The question addressed is which share of As replaced by Sb gives AlAs (rock salt) a density of states near the Fermi level of 0.49 states/eV per atom to within 0.01 states/eV per atom. The answer comes from a series of PBEsol calculations in the unnamed code. No runs can be made between the listed settings, which are 0, 25, 50 and 100 %.

The initial run is made at 25 % and returns 0.42 states/eV per atom.
This is too low, and a single run does not show which way the setting should move, so a second run follows at 100 %. It gives 0.49 states/eV per atom.
This result lies within the tolerance around the target of 0.49 states/eV per atom, so the search stops here after two runs.